Our question: which of 8 crystals of space group Pm that contain phosphorus has a density of 4.5 g/cm³, within 0.1 g/cm³? We calculate the density for one candidate at a time, with PBE in Quantum ESPRESSO.

To guide the choice, we use the mean atomic mass. It is known for all candidates, as listed below.

```json
[
  {"candidate": "Al4Ga4P3N5", "mean atomic mass (u)": 34.4},
  {"candidate": "Ga4SbAs2P", "mean atomic mass (u)": 72.7},
  {"candidate": "AlGaIn2As2P2", "mean atomic mass (u)": 67.3},
  {"candidate": "Ga2In2Sb2AsP", "mean atomic mass (u)": 89.8},
  {"candidate": "Al4SbAs2P", "mean atomic mass (u)": 51.3},
  {"candidate": "Al2Ga2Sb2AsP", "mean atomic mass (u)": 67.9},
  {"candidate": "GaIn5P6", "mean atomic mass (u)": 69.1},
  {"candidate": "In4SbAs2P", "mean atomic mass (u)": 95.2}
]
```

For crystals of space group Pm that contain phosphorus, past results show a trend. When the mean atomic mass is higher, the density is mostly higher as well. We let this guide the search.

The first candidate is Al4SbAs2P. Its density comes out at 3.5 g/cm³. Since the value is too low, a crystal with a higher mean atomic mass is chosen next. This is Ga2In2Sb2AsP, with 89.8 u, and it gives 5.2 g/cm³. From a straight line through the last two results, we expect the target near a mean atomic mass of 73.9 u. Among those left, Ga4SbAs2P is nearest, with 72.7 u. There we get 4.9 g/cm³. Since the value exceeds the target, the next candidate should have a lower mean atomic mass. This is AlGaIn2As2P2, at 67.3 u, which yields 4.5 g/cm³. This crystal meets the target, 4.5 g/cm³, and we stop after four runs.